Question: at what biaxial strain in the (110) plane does the mean nearest-neighbour distance of Ge (diamond) reach 2.441 Å, within 0.001 Å? I answered this with Tersoff calculations in LAMMPS 22 Jul 2025. There are no runs outside -1.5, -1, -0.5 and 0 %, so intermediate settings cannot be checked.

The initial calculation at 0 % gives 2.449 Å. The value so far is too high. Since stretching a crystal usually moves its atoms apart, the next setting to try is -0.5 %, which gives 2.440 Å. The target was 2.441 Å, and this result is within the tolerance, which ends the search. For exactly 2.441 Å, interpolation between the runs gives about -0.444 %.